Which of 15 crystals of space group P-43m has a band gap of 0.553 eV, within 0.070 eV? The band gap was calculated for one candidate at a time with PBE+D4 in CP2K 2026.2.

For each candidate, the volume per atom has already been calculated. These values are collected below.

| candidate | volume per atom (Å³) |
|---|---|
| Zn4Se3O | 19.78 |
| NaCaIn3P4 | 26.40 |
| Al3BAs4 | 20.34 |
| Cd4Se3S | 28.12 |
| B4SbP3 | 12.82 |
| Hg4Te3Se | 34.15 |
| Cd4SeS3 | 26.39 |
| Al3BN4 | 9.20 |
| Al3GaP4 | 20.25 |
| AlGa3P4 | 20.21 |
| Zn4S3O | 17.51 |
| BaNaIn3P4 | 29.23 |
| Hg4TeSe3 | 31.20 |
| Zn4Te3O | 23.61 |
| B4Sb3P | 16.07 |

The selection is guided by earlier results for crystals of space group P-43m: in these, a larger volume per atom mostly goes with a smaller band gap.

Starting with B4Sb3P, the result is 0.871 eV. As the result exceeds the target, the search moves to a larger volume per atom. The next candidate, Zn4S3O (17.51 Å³), yields 1.079 eV. The result for Zn4S3O does not follow the expected trend and moves away from the target. The volume per atom is therefore only a partial guide, and further candidates are considered. The next candidate is Al3BAs4, selected for its larger volume per atom of 20.34 Å³, since the previous value was too high. Its result is 0.589 eV. This is the crystal that was looked for, and the search concludes after three runs.